### Search among crystals that contain silicon for a target effective hole mass

Calculations with PBE in FLEUR MaX-R8.1 are made for one candidate at a time to find which of 11 crystals that contain silicon has an effective hole mass of 0.67 mₑ to within 0.06 mₑ. Prior to these calculations, all structures had been relaxed with PBEsol. Starting point: band gap per candidate, from earlier calculations.

\begin{tabular}{lr}
\hline
candidate & band gap (eV) \\
\hline
TiSiC2 (R3m) & 1.29 \\
Si5Sn3 (P-43m) & 0.47 \\
Si3Ge (Pmn2\_1) & 0.54 \\
ZrSi4GeN8 (F-43m) & 2.91 \\
Si3SnC4 (P-43m) & 1.76 \\
SiGe2SnO8 (Pmmm) & 1.58 \\
SiSn3O8 (Immm) & 1.48 \\
SiGe (zinc blende) & 0.56 \\
VCoSi (half-Heusler) & 0.57 \\
HfSi2SnO8 (Pmmm) & 1.98 \\
Si2Ge (Imma) & 0.46 \\
\hline
\end{tabular}

The choice of candidates follows a trend seen earlier for crystals that contain silicon. Where the band gap is larger, the effective hole mass is mostly larger as well. SiSn3O8 is calculated first and gives 1.41 mₑ. This is too high, so a crystal with a smaller band gap is next: VCoSi, with 0.57 eV. It gives 0.68 mₑ. That matches the target of 0.67 mₑ, so this crystal is the one sought. The search is complete after two runs.